This search asks which strain along [11-20] under uniaxial stress gives GaP (wurtzite) a volume per atom of 21.575 Å³, with a tolerance of 0.010 Å³. The answer comes from a series of calculations with PBE in GPAW. Only 0, +0.8, +1.6 and +2.4 % are available as settings for the runs, and any answer must be chosen from among them.

A first run at 0 % gives us 21.293 Å³. Because the current value is too low, we need to push it the other way. Here a basic physical fact helps: stretching a crystal usually gives it more volume. Following it, we choose +1.6 % and obtain 21.480 Å³. If we draw a straight line through the two most recent results, it meets the target near +2.41 %. We therefore run at +2.4 %, the closest available setting, and get 21.571 Å³. That result is close enough to the target, 21.575 Å³, and the search ends after three runs.